Calculations with PBEsol, run in GPAW, were used to find the strain along [111] under uniaxial stress that brings the magnetocrystalline anisotropy energy of Fe (bcc) to −0.0016 meV/atom, allowing a deviation of 0.0006 meV/atom. For this question the available runs cover -2.4, -1.6, -0.8 and 0 % only.

A first calculation at −2.4 % returns −0.0093 meV/atom. The opening run sat at the end of the available range and fell short of the target. Only one direction is left to try, so −0.8 % follows, with a result of −0.0030 meV/atom. The direction is right but the distance too short. At 0 %, further along, the value comes out at 0.0000 meV/atom. This search does not end in a match. The results for the neighbouring settings −0.8 % and 0 % lie on either side of the target of −0.0016 meV/atom, each outside the tolerance. The nearer is −0.8 % at −0.0030 meV/atom. By linear interpolation, the target corresponds to about −0.43 %.